Using PBEsol in VASP 6.6.1, we look for the strain along [0001] under uniaxial stress at which the minimum optical phonon frequency of Al2O3 (R-3) equals 272 cm⁻¹ to within 1 cm⁻¹. Keep in mind that calculations are available only at -1, 0, +1 and +2 %, so the answer has to be one of these settings.

At 0 %, the first calculation yields 277 cm⁻¹. Since the result lies above the target and a single run shows no trend, we add a run at +1 %. It gives 275 cm⁻¹.

The linear estimate through the last two runs is about +2.5 %. At +2 %, the nearest setting available, the result is 272 cm⁻¹. The result lies within the tolerance, and we are done.

Below, the runs described above are listed in the order in which they were carried out.

| strain (%) | min. optical phonon at Γ (cm⁻¹) |
|---|---|
| 0 | 277 |
| 1 | 275 |
| 2 | 272 |